## Search over biaxial strain in the (110) plane for a target maximum atomic spin moment in MnZn (CsCl type)

We look for the biaxial strain in the (110) plane that gives MnZn (CsCl type) a maximum atomic spin moment of 2.685 μB, to within 0.005 μB, using PBEsol in ABINIT. We can run the calculations only at -1, 0, +1 and +2 %.

We start at 0 % and get 2.699 μB. That is too high, and one run does not show which way to go. A second run at +1 % gives 2.734 μB. We reverse direction and run at -1 %, since the last step goes the wrong way. Result: 2.675 μB. Neither -1 % nor 0 % gives a result within the tolerance of the target value, although 2.685 μB lies between them and the two settings are neighbours. -1 % is closer, at 2.675 μB. Drawing a straight line between the two results, the target falls at about -0.6 %.

Below, every run from this note appears in the order of execution.

| strain (%) | max. spin moment of an atom (μB) |
|---|---|
| 0 | 2.699 |
| 1 | 2.734 |
| -1 | 2.675 |